Picking one of the crystals of space group P4mm by its minimum direct gap

Question: which of 13 crystals of space group P4mm reaches a minimum direct gap of 2.35 eV, within 0.08 eV? Candidates are taken one by one and calculated with rev-vdW-DF2 in VASP. The table below collects the volume per atom for every candidate, as found in earlier calculations.

```
candidate,volume per atom (Å³)
MgTiS3,24.46
MgGeO3,11.43
MgZnSnO3,16.34
MgZrO3,14.16
MgHfO3,13.66
MgSn5S6,24.87
CaZnSn2O4,15.24
MgTiO3,12.46
Mg4Te3Se,28.91
MgSnSe2,27.32
GeSn5O6,17.31
Ti2GePbO6,13.02
MgSn3O4,17.92
```

To choose among the candidates, we use what earlier results show for crystals of space group P4mm: a larger volume per atom mostly comes with a smaller minimum direct gap.

For CaZnSn2O4, the first candidate, the result is 1.80 eV.

The value falls short, so the next choice is MgGeO3, with a smaller volume per atom of 11.43 Å³. It comes out at 2.38 eV.

This crystal is the one that was looked for, so the search stops here.